This search targets a density of 3.292 g/cm³ (within 0.009 g/cm³) for SrCl2 (fluorite), varying the biaxial strain in the (001) plane. All runs use PBEsol in the unnamed code. Runs can be performed at -2, -1, 0, +1 and +2 %, but not at any intermediate setting.

Starting at 0 %, we obtain 3.194 g/cm³. The result so far is too low. Since stretching a crystal usually lowers its density, we move to -1 %, which gives 3.240 g/cm³. By a linear estimate the target lies near -2.1 %. The nearest setting we can use is -2 %, which gives 3.286 g/cm³. This is within the tolerance, so the search ends here after three runs.